We want to find the biaxial strain in the (010) plane at which the mean nearest-neighbour distance of Cd5SeS4 (Cm) comes to 2.5627 Å, to within 0.0020 Å, and use r2SCAN calculations in VASP 6.6.1 for this purpose. Runs exist for 0, +1, +2 and +3 % and for no other settings, so the question has to be answered on this grid.

At 0 %, the starting point, the result is 2.5572 Å. Our current result is too low. We know from physics that stretching a crystal usually moves its atoms apart. This points to +1 % as the next setting, and the calculation gives 2.5667 Å. The search therefore ends without a setting that reaches the target within the tolerance. The results for 0 % and +1 %, which sit next to each other in the range, bracket the target of 2.5627 Å, but both lie outside the tolerance. The best we can report is +1 %, with 2.5667 Å, and a linear interpolation places the target at roughly +0.6 %.